Identifying which of the crystals that contain nitrogen meets a set minimum direct gap

This search looked for a crystal among 17 crystals that contain nitrogen whose minimum direct gap was 3.942 eV to within 0.100 eV. Each candidate was calculated separately with RPBE in SIESTA 5.4.2. These calculations started from structures that had already been relaxed with PBEsol.

Each candidate is listed below with its mean atomic mass, which was known before the search.

| candidate | mean atomic mass (u) |
|---|---|
| Y6AlInN8 (C2/m) | 49.2 |
| ZnSiN2 (R-3m) | 30.4 |
| Ga3In2BN6 (P3m1) | 44.5 |
| YSc2InN4 (I-4m2) | 43.7 |
| Y6ScAlN8 (C2/m) | 44.8 |
| Ga5InN6 (P31m) | 45.6 |
| Sc2AlN3 (C2/c) | 26.5 |
| Hf3Si2GeN8 (Pm) | 55.5 |
| Sn3N4 (P6_3/m) | 58.9 |
| YAl2GaN4 (P-42m) | 33.6 |
| Al7GaN8 (Cmmm) | 23.2 |
| Sc3In2N5 (I4/mmm) | 43.5 |
| Al2Ga3InN6 (Cm) | 38.5 |
| YSc4InN6 (Pm) | 39.0 |
| GaInN2 (Pmn2_1) | 53.1 |
| Al5InN6 (P3m1) | 27.8 |
| Al7InN8 (Cmmm) | 26.0 |

The choice was guided by earlier results for crystals that contain nitrogen: in most of them, a higher mean atomic mass came with a smaller minimum direct gap. YAl2GaN4 was calculated first and gave 2.720 eV. The result was below the target, so the next candidate had a lower mean atomic mass. This was Al7GaN8 (23.2 u), which gave 3.884 eV. Its result lay close enough to the target of 3.942 eV, so this was the crystal that was looked for.